Finding a given minimum direct gap among crystals of four elements

Among 13 crystals of four elements, the aim is one with a minimum direct gap of 5.19 eV, within 0.09 eV. Candidates are calculated one after another with PBEsol in CP2K 2026.2.

The volume per atom for each candidate, from earlier calculations:

| candidate | structure | volume per atom (Å³) |
|---|---|---|
| AlGa2AsP2 | I-4m2 | 21.41 |
| LaAl2InO6 | R32 | 10.61 |
| Cs2SnPbBr6 | P4/mmm | 41.11 |
| Sr2ZrTiO6 | Pmm2 | 13.29 |
| Lu4ZrSe4O4 | C2/m | 18.45 |
| Sr2MgSO6 | Fm-3m | 10.90 |
| Li3Al2GaO6 | C2/m | 8.46 |
| KLaTi2O6 | Fm-3m | 11.80 |
| Na2TaNbO6 | Fm-3m | 12.21 |
| BaCdSO | Cmcm | 21.75 |
| Bi3AsTe5Se | Cm | 31.68 |
| YScV2O8 | I-4 | 11.01 |
| Sc2AlGaN4 | P2/m | 10.10 |

Among crystals of four elements, a larger volume per atom has mostly gone with a smaller minimum direct gap in earlier results. That guided the choice here.

I started with BaCdSO. Its minimum direct gap comes out as 1.45 eV. Since the value is too low, the next choice is Sc2AlGaN4, whose volume per atom is smaller at 10.10 Å³. The result is 1.06 eV. Against the rule of thumb, Sc2AlGaN4 moved the value away from the target. The volume per atom evidently does not decide alone. I continued from there. Since the value is too low, the next choice is Li3Al2GaO6, whose volume per atom is smaller at 8.46 Å³. The result is 5.15 eV. This is the crystal I was looking for, so the search ends here.